Which of 11 crystals that contain sulfur has an effective hole mass of 0.61 mₑ, within 0.03 mₑ? The effective hole mass is calculated for one candidate at a time with LDA in Quantum ESPRESSO. The crystal structures used here were relaxed beforehand with PBE+D3(BJ).

Earlier calculations give the band gap for each candidate. They are listed below.

```
candidate	structure	band gap (eV)
Sn3Se5S	P3m1	0.31
Zr2SeS3	P3m1	0.38
ZrPtS4	P2/m	0.48
SiS2	Ibam	2.41
WSeS	R3m	0.77
Pd3P2S8	P-3m1	1.36
W2TeS3	Pmc2_1	0.69
Sn3Se2S4	Cm	0.69
ZrHfS4	P-3m1	0.61
HfPtS4	P2/m	0.57
WMoSeS3	Cm	0.68
```

In crystals that contain sulfur, band gap and effective hole mass mostly rise together, according to earlier results. So a larger band gap points to a larger effective hole mass. This guides the choice.

The first candidate is W2TeS3. Its effective hole mass comes out at 0.84 mₑ.

That is too high. The next candidate has a smaller band gap. It is Sn3Se5S, at 0.31 eV, and it gives 0.55 mₑ.

Joining the last two results with a straight line gives a target band gap of about 0.39 eV. Next is Zr2SeS3, the closest left at 0.38 eV. It gives 0.28 mₑ.

The result for Zr2SeS3 moved away from the target, against the rule of thumb. So the band gap is not all that counts. The search goes on. With the result too low, WMoSeS3 is chosen for its larger band gap of 0.68 eV. It returns 0.73 mₑ.

The linear estimate from the last two results is a band gap of about 0.60 eV. Among the remaining candidates, ZrHfS4 is nearest, with 0.61 eV. The result is 0.61 mₑ.

This is the crystal that was sought. The search ends.